You want to know which of 11 crystals that contain bromine comes to a band gap of 3.5 eV, give or take 0.2 eV. I work through them one at a time with WC in PySCF. The structures come from an earlier relaxation with PBEsol, not with the method used here. The mean atomic mass is known for all candidates, as listed below.

```
candidate,structure,mean atomic mass (u)
KBr,rock salt,59.50
KBr,zinc blende,59.50
Rb2IBr,P4/mmm,94.44
LaYBr3Cl3,P3,71.73
Rb4Br3Cl,Im-3m,77.13
LaYBr6,P-6,88.41
K4Br3Cl,Im-3m,53.94
Cs2InAgBr6,Fm-3m,96.79
Cs2AgAsBr6,P4/mmm,92.80
LaYBr3Cl3,P-6,71.73
Cs2LiAsBr6,P4/mmm,82.71
```

I let earlier results for crystals that contain bromine guide the choice. In those, the band gap is mostly smaller where the mean atomic mass is higher.

I start with LaYBr6, which gives 3.2 eV. That is too low, so I take a crystal with a lower mean atomic mass next: Cs2LiAsBr6, whose mean atomic mass is 82.71 u. It gives 0.0 eV. Against the rule of thumb, Cs2LiAsBr6 takes me further from the target. Clearly more than the mean atomic mass matters. Since the result lies below the target, I pick KBr (rock salt), whose mean atomic mass is lower at 59.50 u. It gives 4.3 eV. That is too high, so I take a crystal with a higher mean atomic mass next: LaYBr3Cl3 (P3), whose mean atomic mass is 71.73 u. It gives 3.6 eV. This lies within the tolerance, so the search ends with this crystal after four runs.